Calculations with SevenNet-0 (SevenNet) were run on one candidate after the other to find which of 9 crystals that contain barium has a formation energy of -0.454 eV/atom, with a tolerance of 0.070 eV/atom.

Earlier calculations provide the volume per atom of each candidate, as given in the table below.

| candidate | structure | volume per atom (Å³) |
|---|---|---|
| Ba2Si3Ge | C222 | 26.866 |
| Ba2ZrTaO6 | P4/mmm | 14.798 |
| BaSn2PbO6 | P4/nbm | 14.379 |
| Ba3SrZr2Nb2O12 | I4mm | 14.763 |
| BaCdAsF | P4/nmm | 24.242 |
| Ba6SiGeI4 | Fdd2 | 45.664 |
| BaNaHfNbO6 | F-43m | 13.911 |
| BaSrO4 | C2/m | 20.001 |
| Ba2ZrTiO6 | Fm-3m | 14.190 |

For crystals that contain barium, earlier results indicate that the formation energy is mostly higher where the volume per atom is larger. This relation was used to choose candidates.

Calculation starts with Ba3SrZr2Nb2O12, which gives -3.011 eV/atom.

Below target. Next is Ba2Si3Ge, chosen for its larger volume per atom (26.866 Å³), with the result -0.437 eV/atom.

The search thus ends with this crystal, which meets the target within the tolerance.